The density of MgZnSn2O6 (R3) is to be brought to 5.57 g/cm³, with a tolerance of 0.03 g/cm³, by varying the share of Sn replaced by Ge. All values are obtained from PBE calculations in VASP. Calculations can be carried out at the following settings only: 0, 25, 50, 75 and 100 %.

The first run, at 25 %, gives 5.83 g/cm³.

This is too high, and from a single run the direction of the next step cannot be known. A second run is therefore made at 0 %, giving 5.94 g/cm³.

If the last two points are joined by a straight line, the target is met at roughly 84 %. At 75 %, the nearest setting that can be used, the result is 5.55 g/cm³.

This is within the tolerance, and the search is ended.